Among 11 crystals of four elements, we want one whose band gap comes to 2.727 eV, within 0.100 eV. Calculations run one candidate at a time with mBJ in VASP 6.6.1. The crystal structures used here had been relaxed beforehand with PBEsol. Below is the mean atomic mass for all candidates, known before the search starts.

| candidate | mean atomic mass (u) |
|---|---|
| Cs2NaBiF6 (P4/mmm) | 61 |
| ScAl2InO6 (Cm) | 31 |
| ScGa2InO6 (R3) | 40 |
| Zn2Al3InSe8 (C2) | 68 |
| YSc2InN4 (I4/mmm) | 44 |
| YScIn2O6 (R3) | 46 |
| ScGaIn6O12 (R3) | 50 |
| ZnHgPI (Pmm2) | 106 |
| Mg8TeSe4S3 (R-3m) | 46 |
| CdCu2SnSe4 (I-42m) | 84 |
| Y4Hf3TiO14 (R-3m) | 53 |

For crystals of four elements, earlier calculations suggest that the mean atomic mass and the band gap tend to move in opposite directions: a higher mean atomic mass mostly means a smaller band gap. That guides which candidate to try.

To start, we calculate CdCu2SnSe4 and get 0.272 eV. That is too low, so a crystal with a lower mean atomic mass is next: ScGaIn6O12, whose mean atomic mass is 50 u. It gives 3.671 eV. Following a straight line through the two latest results, we aim for a mean atomic mass of about 59 u. That points to Cs2NaBiF6 (61 u), which gives 4.510 eV. With Cs2NaBiF6, the result went the wrong way despite the rule of thumb. The mean atomic mass is not the whole story, but we continue. Being too high, this points towards a higher mean atomic mass. The candidate Zn2Al3InSe8, with a mean atomic mass of 68 u, gives 2.688 eV. That matches the target of 2.727 eV, and the search ends after four runs.